## Selecting crystals that contain silicon by band gap

Among 15 crystals that contain silicon, one with a band gap of 2.991 eV within 0.200 eV is sought. PBE0 calculations in VASP 6.6.1 treat one candidate at a time. All crystal structures are those relaxed with PBEsol before the present runs. Known values of mean atomic mass for all candidates:

| candidate | mean atomic mass (u) |
|---|---|
| SiSnC2 (P3m1) | 42.70 |
| Si3Pb3N8 (P-6) | 58.42 |
| TiSiN2O (Cm) | 23.99 |
| SiO2 (P3_121) | 20.03 |
| HfSiGe4Sn2O16 (P1) | 41.27 |
| Mg4HfSiO8 (F-43m) | 30.84 |
| SiGe3Sn2N8 (Pm) | 42.53 |
| YScSi2O7 (C2) | 27.46 |
| SiGe15 (Pm) | 69.85 |
| SiSn3O8 (Cmmm) | 42.68 |
| Si5Ge2Sn (Cm) | 50.55 |
| SnSiO4 (Cmmm) | 35.13 |
| Si11Ge3 (R3m) | 37.63 |
| Si7Ge (Amm2) | 33.65 |
| SiGe3O8 (C2) | 31.16 |

Within crystals that contain silicon, earlier data link a higher mean atomic mass with a smaller band gap in most cases. This guides the choice, and the rule is not applied beyond crystals that contain silicon.

1. First candidate: Si7Ge, giving 1.796 eV.
2. The result falls short of the target. Next is YScSi2O7, whose mean atomic mass is lower at 27.46 u, and it gives 7.546 eV.
3. Linear estimate: a mean atomic mass of about 32.36 u. The nearest remaining candidate, SiGe3O8 (31.16 u), gives 6.466 eV.

The search did not find the wanted crystal. Its mean atomic mass should fall between 31.16 u and 33.65 u, going by the rule followed and the results from three runs. No candidate left untried lies in that interval. The closest result was for Si7Ge, with 1.796 eV.